We are looking for a density of 4.6 g/cm³, within 0.1 g/cm³, among 13 crystals of space group I-4m2. The density is calculated for one crystal at a time, with PBE+D4 in CP2K.

Each candidate's mean atomic mass is known in advance and listed here.

\begin{tabular}{lr}
\hline
candidate & mean atomic mass (u) \\
\hline
GaIn2As2N & 77.2 \\
Zn2HgSe2S & 86.9 \\
Zn2CdO3 & 48.5 \\
MgZn2O3 & 33.8 \\
Al3Ga2P5 & 37.5 \\
Zn2CdSe2S & 72.2 \\
Zn8Te4SeS3 & 75.5 \\
In3AsP2 & 80.2 \\
GaIn2As2P & 80.0 \\
AlGa2As2N & 55.0 \\
Zn2CdSe3 & 80.0 \\
In3SbAs2 & 102.7 \\
In5SbAs4 & 99.6 \\
\hline
\end{tabular}

To choose the next candidate, we use a trend from earlier results for crystals of space group I-4m2: where the mean atomic mass is higher, the density is mostly higher too. First up is Zn2CdO3, with a result of 6.0 g/cm³. Since the result exceeds the target, the next candidate has a lower mean atomic mass. This is MgZn2O3 (33.8 u), which gives 4.6 g/cm³. This crystal fits the target, and the search is done.